The aim here is to find the biaxial strain in the (110) plane at which the strain normal to the plane of Cu (fcc) reaches -2.437 %, within 0.200 %. This is done with calculations using EAM in LAMMPS 22 Jul 2025. Only a fixed set of settings is available for the runs, namely -3, -1.5, +1.5 and +3 %.

Starting at +1.5 %, the calculated value is -1.206 %.

Because a crystal that is stretched in a plane usually gets thinner across it, and the value at this point is too high, it makes sense to move to +3 %. This run gave -2.344 %.

With this value inside the tolerance, the search is finished.